### Matching a set Debye temperature among crystals of two elements

This search goes through 13 crystals of two elements, one at a time, until one shows a Debye temperature of 198 K within 10 K. Method: PET-OMat-S in UPET.

Earlier calculations give the volume per atom of every candidate:

```
candidate         volume per atom (Å³)
Ge3C (P2/m)                      18.09
YHg (R-3m)                       28.10
NiCu4 (C2/m)                     11.53
TaW4 (C2/m)                      16.50
Nb4Sn3 (I4/mmm)                  19.92
GaPt2 (P-62m)                    15.26
Si9Ge (R3m)                      20.70
CoCu (P4/nmm)                    11.34
AlTe (rock salt)                 25.13
AlCu8 (I4/mmm)                   12.06
Co5Ru3 (P-6m2)                   12.23
Co5Ni4 (I4/mmm)                  10.78
IrBi3 (Im-3)                     29.61
```

Guide for the choice: in earlier results for crystals of two elements, volume per atom and Debye temperature mostly move in opposite directions, a larger volume per atom with a lower Debye temperature.

A first calculation for Ge3C gives 367 K.

The value lies above the target. A larger volume per atom is called for, and AlTe, at 25.13 Å³, gives 268 K.

That is too high, so the next candidate should have a larger volume per atom: IrBi3, with 29.61 Å³, which gives 193 K.

The search ends here, with this crystal as the answer.